Among 13 crystals of three elements, we look for one whose minimum direct gap lies within 0.20 eV of 1.81 eV. The calculations use VASP at the LMBJ level, one candidate at a time. Structural relaxation was carried out separately, using r2SCAN, before the properties were calculated. The candidates, with their known values of mean atomic mass, are as follows.

| candidate | mean atomic mass (u) |
|---|---|
| Zr3HfO8 (R-3m) | 48.35 |
| NbRhSn (half-Heusler) | 104.84 |
| GaAlAs2 (Pmn2_1) | 61.64 |
| GaAlP2 (Pmn2_1) | 39.66 |
| NbRhGe (half-Heusler) | 89.48 |
| CaZn3O4 (R-3m) | 37.53 |
| In2GeTe (I-42d) | 107.47 |
| MgZn3O4 (P-4m2) | 35.56 |
| AlIn2Sb3 (P3m1) | 103.65 |
| GaAlSb2 (Pmn2_1) | 85.06 |
| GaAlN2 (Pmn2_1) | 31.18 |
| SrCa2O3 (Immm) | 35.96 |
| Al3As2P (I-4m2) | 43.63 |

The search draws on a trend seen in earlier results for crystals of three elements, where a higher mean atomic mass mostly comes with a smaller minimum direct gap. The search starts with MgZn3O4. Its minimum direct gap comes out at 3.18 eV. The result lies above the target. We therefore move to a higher mean atomic mass and try GaAlAs2 (61.64 u), which gives 1.78 eV. With this result inside the tolerance, the crystal sought has been found.